We look for the biaxial strain in the (001) plane at which WMoSe2S2 (Pm) has a band gap of 0.686 eV (to within 0.030 eV), using r2SCAN+D3(BJ) in GPAW. Runs can be performed at 0, +1, +2 and +3 %, but not at any intermediate setting.

A first run at 0 % gives 0.855 eV. The first run used an end setting of the range and gave a value that is too high, so only settings on one side remain. We therefore continue with +2 %, which gives 0.513 eV. By a linear estimate the target lies near +1.0 %. The nearest setting we can use is +1 %, which gives 0.685 eV. This lies within the tolerance, which completes the search.

All the runs described above appear in the following table, in the order in which they were made.

```json
[
  {"strain (%)": 0, "band gap (eV)": 0.855},
  {"strain (%)": 2, "band gap (eV)": 0.513},
  {"strain (%)": 1, "band gap (eV)": 0.685}
]
```